At which pressure does the product of resistivity and mean free path of MnPt3 (Cu3Au type) come to 7.421 ×10⁻¹⁶ Ω m², within a tolerance of 0.008 ×10⁻¹⁶ Ω m²? To answer this, a series of PBEsol calculations was run in VASP. Calculations are available only at 0, 3, 6 and 12 GPa, so the answer can be given only in terms of these settings.

At 12 GPa, the initial run produces 7.338 ×10⁻¹⁶ Ω m². The opening run used a setting at the limit of the range, and its value turned out to be too low. This left only one side of the range open, so the search moved on to 3 GPa, where the value was 7.457 ×10⁻¹⁶ Ω m².

From a straight line through the last two results, the target should be reached at about 5.7 GPa, and the run at the nearest available setting, 6 GPa, yields 7.421 ×10⁻¹⁶ Ω m². This lies within the tolerance of the target, and the search therefore ends here.